For Na2O (antifluorite), we seek the pressure at which the bulk modulus comes to 50 GPa within 1 GPa, using PET-OMAD-S calculations in UPET 0.3.1. Calculations are available only at 0, 2.5, 5 and 7.5 GPa, so the answer must be chosen from these settings.

The search begins at 2.5 GPa with a value of 59 GPa. The result lies above the target, but one run cannot tell which way the setting should move. A run at 5 GPa gives 68 GPa.

A linear estimate from the last two results puts the target at about 0.0 GPa, so the run is made at 0 GPa, the closest setting available, and gives 49 GPa. The target of 50 GPa is thereby reached within the tolerance, after three runs in total.